The search is for a crystal among 16 crystals of space group Pmn2_1 that contain oxygen whose maximum zone-centre phonon frequency without LO shift is 2037.0 cm⁻¹ within 60.0 cm⁻¹. Calculations with PBEsol in VASP are done for one candidate at a time. For each candidate, volume per atom is already known from earlier calculations and is listed here:

| candidate | volume per atom (Å³) |
|---|---|
| InHO2 | 9.927 |
| HfWO5 | 14.122 |
| CdSeO4 | 13.609 |
| AlHO2 | 6.990 |
| SnSiO4 | 9.957 |
| WSnO5 | 14.078 |
| ScHO2 | 9.296 |
| TiSiO4 | 9.101 |
| Li3VO4 | 10.502 |
| OsSnO | 15.501 |
| TiWO4 | 10.756 |
| TaSbO4 | 13.683 |
| RuSO | 11.936 |
| GaHO2 | 7.834 |
| HfMoO5 | 14.069 |
| Li3TaO4 | 11.117 |

For crystals of space group Pmn2_1 that contain oxygen, earlier results show that a larger volume per atom mostly goes with a lower maximum zone-centre phonon frequency without LO shift. This was used to guide the choice.

The search begins with TiWO4. Its maximum zone-centre phonon frequency without LO shift comes out as 735.1 cm⁻¹. Too low a value is obtained, so the search moves to a smaller volume per atom. AlHO2, at 6.990 Å³, gives 1977.6 cm⁻¹. This crystal is thus the one that was sought, found after two runs.